Which of 8 films that contain carbon has an ionisation energy of 4.26 eV? A deviation of up to 0.04 eV is accepted. The ionisation energy is computed with PBE in ABINIT 10.8.3, for one crystal after another. Earlier calculations provide the starting data. The table lists the band gap for each candidate.

| candidate | crystal structure | film | band gap (eV) |
|---|---|---|---|
| Al4C3(10-11) | R-3m | 5.8 Å | 1.7 |
| SiSnC2(11-20) | R3m | 6.7 Å | 0.4 |
| HfC(0001) | P6_3/mmc | 7.0 Å | 0.8 |
| Al2CO(11-20) | P-6m2 | 8.7 Å | 2.2 |
| KCaCO3F(11-20) | P-6m2 | 7.7 Å | 3.8 |
| CaSc2CO2(100) | I4/mmm | 3.9 Å | 0.5 |
| ZrSiC2(10-10) | P6_3mc | 8.8 Å | 0.5 |
| SiC(10-10) | wurtzite | 10.7 Å, H-capped | 2.8 |

Earlier results cover films that contain carbon. They show that a larger band gap mostly comes with a higher ionisation energy. The workflow uses this to pick candidates. The first candidate is Al2CO(11-20). Its ionisation energy comes out as 5.10 eV. Since the value is too high, the next crystal needs a smaller band gap. HfC(0001) has a band gap of 0.8 eV. Its calculated value is 4.02 eV. This result is too low. The next candidate therefore has a larger band gap. It is Al4C3(10-11), with a band gap of 1.7 eV. Its result is 4.27 eV. Its result matches the target of 4.26 eV within the tolerance. This crystal is the one sought.